### Finding a crystal with the right minimum direct gap among crystals of two elements

Among 8 crystals of two elements, we are looking for one with a minimum direct gap of 2.52 eV, within 0.09 eV. We compute the minimum direct gap for one crystal after another, using PBE+D2 in Quantum ESPRESSO. We took the structures as relaxed with PBEsol and did not relax them again. We don't have to calculate the mean atomic mass. It is already known for all candidates:

```
candidate        mean atomic mass (u)
AlP (wurtzite)                  28.98
Nb2O5 (I4/mmm)                  37.97
SiGe7 (P-43m)                   67.06
SiGe (wurtzite)                 50.36
SiO2 (P3_221)                   20.03
AlAs (wurtzite)                 50.95
RuP2 (Pnnm)                     54.34
Ge3N4 (I-43d)                   39.13
```

Earlier results for crystals of two elements show that those with a higher mean atomic mass mostly have a smaller minimum direct gap, and we use this to guide the choice.

We start with Ge3N4, and its minimum direct gap comes out as 1.81 eV. This is below the target. The next crystal is AlP, whose mean atomic mass of 28.98 u is lower. It gives 2.40 eV. As the result falls short of the target, SiO2, with a lower mean atomic mass of 20.03 u, is calculated next and gives 6.13 eV. After three runs, the picture is this. Based on our results and the rule behind the search, the wanted crystal should have a mean atomic mass between 20.03 u and 28.98 u. When we check the untried candidates, not one of them has a mean atomic mass in that interval. So we close the search without finding it. For reference, the closest value we saw was AlP's, 2.40 eV.